In this example we search among 9 crystals that contain bromine. The goal is a band gap of 4.91 eV, within 0.20 eV. We run HSE06 calculations in Quantum ESPRESSO 7.5, one candidate after another. Keep in mind how the structures were prepared. They were relaxed earlier with PBE+D3(BJ). The table below lists the mean atomic mass of every candidate. These values are already known.

| candidate | structure | mean atomic mass (u) |
|---|---|---|
| ScNbP2Br2 | Pm | 59.94 |
| CaHBr | P4/nmm | 40.33 |
| Zr2I3Br3 | Pm | 100.36 |
| Li2CuBr2Cl | P3m1 | 45.45 |
| ScAgBr4 | P2/m | 78.74 |
| TiPBr | P3m1 | 52.91 |
| Ca2H2BrCl | P4mm | 32.92 |
| LuScBr2O2 | P4mm | 68.62 |
| Na2CuBr2Cl | P3m1 | 50.80 |

The mean atomic mass is a good guide here. For crystals that contain bromine, earlier results show that a higher mean atomic mass mostly means a smaller band gap. We choose candidates with this in mind.

1. We start with Zr2I3Br3. The calculation gives 0.38 eV.
2. This result is too low. So we pick a crystal with a lower mean atomic mass. We choose Na2CuBr2Cl, whose mean atomic mass is 50.80 u. It gives 3.39 eV.
3. This falls short of the target. Next we look for a lower mean atomic mass. We take CaHBr, whose mean atomic mass is 40.33 u. It yields 5.05 eV.

This is the crystal we were looking for. The search stops here.